Pressure and the lattice parameter a of Ga2CdAs2 (Cmmm): locating a target value

We want the lattice parameter a of Ga2CdAs2 (Cmmm) to be 3.683 Å, within 0.005 Å. The question is which pressure gives this. Calculations with r2SCAN+D3(BJ) in VASP answer it. Only the following settings can be computed: 0, 2, 4 and 6 GPa.

Start with 0 GPa. The calculation returns 3.785 Å. The value so far is too high. We know that pressure usually shortens the lattice parameters. So the next setting is 2 GPa, on the side this points to. It gives 3.748 Å. By a linear estimate, the target is reached at about 5.5 GPa. We take 6 GPa, the nearest setting. The run gives 3.686 Å. That is within the tolerance, and no further run is needed.